Matching a required effective electron mass within crystals that contain chromium

The task is to find, among 14 crystals that contain chromium, one whose effective electron mass equals 3.2 mₑ within 0.1 mₑ. Each candidate is calculated in turn with GPAW at the PBEsol level.

The table below lists the candidates together with their band gap, as obtained in earlier calculations.

```
candidate	structure	band gap (eV)
Rb2KCrF6	Fm-3m	2.4
CrAgMoBiO8	I-4	1.2
MgCr2O4	spinel	0.8
LiCrPBr	P3m1	0.5
CrF2	P2_1/c	0.7
CrSeO4	C2/c	0.5
NaCrS2	R-3m	0.9
LiCrSeS	Cm	0.8
MnCrCdO4	C2/c	0.6
K3NaCr2O8	P-3m1	3.0
NaCrSe2	R-3m	0.7
KCrAs2S7	C2	0.4
Mg2CrWO8	Amm2	2.6
MnCr2O4	I4_1md	1.1
```

In earlier results for crystals that contain chromium, the band gap and the effective electron mass mostly rise together: a larger band gap is accompanied by a larger effective electron mass. The choice of candidates follows this trend.

The first candidate is MnCr2O4, and its effective electron mass comes out as 1.1 mₑ. As the value lies below the target, Rb2KCrF6 is selected, having a larger band gap of 2.4 eV. It gives 2.6 mₑ. A straight line through the last two results puts the target at a band gap of about 2.9 eV. Of the candidates left, K3NaCr2O8 comes nearest, at 3.0 eV. It gives 4.9 mₑ. A straight line through the last two results puts the target at a band gap of about 2.6 eV. Of the remaining candidates, Mg2CrWO8 comes nearest (2.6 eV) and gives 3.2 mₑ. The crystal looked for is thus identified, its result matching the target of 3.2 mₑ.